**Tuning the mean nearest-neighbour distance of GaTe (single layer) by biaxial strain in its plane**

To find the biaxial strain in its plane at which GaTe (single layer) has a mean nearest-neighbour distance of 2.5941 Å within 0.0008 Å, runs at several settings are calculated with PBE in GPAW. Calculations are available only at -0.75, 0, +0.75 and +1.5 %.

At 0 %, the first calculation gives 2.5888 Å.

So far the value is too low. It is known that stretching a crystal usually moves its atoms apart, and this points to +1.5 % as the next setting. The calculation there gives 2.5999 Å.

A linear estimate from the two latest runs gives about +0.72 %. Running at +0.75 %, the closest available setting, yields 2.5943 Å.

The target is reached within the tolerance, and the search finishes here.